Finding a target density among crystals of space group R3m

Which of 13 crystals of space group R3m has a density of 3.47 g/cm³, within 0.10 g/cm³? I calculate the density with r2SCAN in VASP 6.6.1, one candidate at a time.

The mean atomic mass is known for all candidates. The table below shows it.

```
candidate    mean atomic mass (u)
RbYBr2Cl2                    67.5
YGe3H3O6                     31.2
Si7Ge                        33.7
AlGa6P4N3                    43.7
NaAsCO                       31.5
Hg2TeS                      140.2
GaIn6As6N                    87.3
AlGaIn3Sb5                  105.0
Si5Ge6Sn3                    66.6
SnSeS                        76.6
In2PN                        68.7
Mg6CdTe4Se3                  71.8
Y3AlInN5                     47.9
```

To pick candidates, I rely on what earlier results show for crystals of space group R3m: those with a higher mean atomic mass mostly have a higher density. For Si5Ge6Sn3, the first candidate, I get a density of 4.57 g/cm³. The result is above the target. I therefore choose AlGa6P4N3, with a lower mean atomic mass of 43.7 u, and get 4.46 g/cm³. This is too high, so I take a crystal with a lower mean atomic mass next: YGe3H3O6, whose mean atomic mass is 31.2 u. It gives 3.54 g/cm³. With this result I have found the crystal I was looking for.